Searching crystals that contain titanium for a chosen bulk modulus

Which of 11 crystals that contain titanium has a bulk modulus of 127.3 GPa, within 6.0 GPa? We calculate the bulk modulus for one candidate at a time, with PET-OMat-S in UPET.

Below is the volume per atom of each candidate, as found in earlier calculations.

```
candidate	structure	volume per atom (Å³)
TiNbSiGe	Cm	16.192
HfTiNb2N4	P2/m	10.868
TiMn2Mo	Heusler	13.144
Ti2AlCo4Ag	Cmmm	12.932
Ti2Nb2VN5	I4mm	10.140
ZrTiSiGe	Pmmm	17.197
ZrHfTi3MoN6	Cm	10.543
Ti2NbN3	I4/mmm	10.152
Hf2TiVO8	P-1	11.588
TiIrSi2	Pmmm	13.874
Ti2GaFe3	P6_3/mmc	13.227
```

For crystals that contain titanium, earlier results link volume per atom and bulk modulus. Where the volume per atom is larger, the bulk modulus is mostly lower. This helps us pick candidates.

1. The search begins with HfTiNb2N4, which gives 278.0 GPa.
2. The result is too high. A crystal with a larger volume per atom should help. We choose TiNbSiGe, at 16.192 Å³, and get 127.8 GPa.

The result is close enough to 127.3 GPa, and the search stops here.